# Maximum instantaneous d-shell moment screening across crystals that contain nickel

Question: which of 12 crystals that contain nickel has a maximum instantaneous d-shell moment of 1.60 μB, within 0.04 μB? Maximum instantaneous d-shell moment was calculated one candidate at a time with PBEsol+DMFT in w2dynamics. Geometries come from an earlier relaxation with r2SCAN. DMFT describes the paramagnet at 600 K. The maximum lasting d-shell moment of each candidate is known from earlier calculations:

| candidate | structure | max. lasting moment of a d shell (μB) |
|---|---|---|
| K2NiCl4 | P4/mmm | 1.83 |
| NiCuAg2Sn4 | C2/m | 0.03 |
| CoNiPt2 | P4/mmm | 1.59 |
| Ta4NiPt | I422 | 0.04 |
| Ni2CuSn3 | R-3c | 0.06 |
| BaSrNi6O8 | Immm | 1.81 |
| NiIrSn4 | P4/mmm | 0.03 |
| LaNiO3 | R-3c | 0.54 |
| InNi3 | P6_3/mmc | 0.18 |
| NiPdSi4 | P4/mmm | 0.05 |
| BaNiS3 | P6_3/mmc | 0.03 |
| InNiCu2 | P4/mmm | 0.08 |

For crystals that contain nickel, previous results show a trend: larger maximum lasting d-shell moment, mostly larger maximum instantaneous d-shell moment. The choice of candidates follows it.

Starting with NiIrSn4, the maximum instantaneous d-shell moment comes out as 0.95 μB. Too low, so next a crystal with a larger maximum lasting d-shell moment: CoNiPt2 (1.59 μB), which gives 1.92 μB. Too high. Moving to a smaller maximum lasting d-shell moment, I ran LaNiO3 (maximum lasting d-shell moment 0.54 μB) and got 1.34 μB. Nothing found. Going by the data collected and the rule the search follows, the window for maximum lasting d-shell moment is 0.54 μB to 1.59 μB, and no remaining candidate sits inside it. The nearest value came from LaNiO3: 1.34 μB.